Calculations with rigid-ion Morse in LAMMPS 22 Jul 2025 determine which biaxial strain in the (001) plane brings the density of GeSnO4 (Cmmm) to 6.589 g/cm³, within 0.020 g/cm³. For this search, runs are limited to 0, +1, +2 and +3 %.

The search starts at +1 %, which gives 6.553 g/cm³. The current value is too low. Since stretching a crystal usually lowers its density, the next run moves to 0 %, which gives 6.644 g/cm³. Neither 0 % nor +1 % reaches the tolerance, although the target of 6.589 g/cm³ lies between their results and the two settings are neighbours. The search therefore ends without a match. Closest: +1 %, with 6.553 g/cm³. By linear interpolation, the target would be reached at about +0.6 %.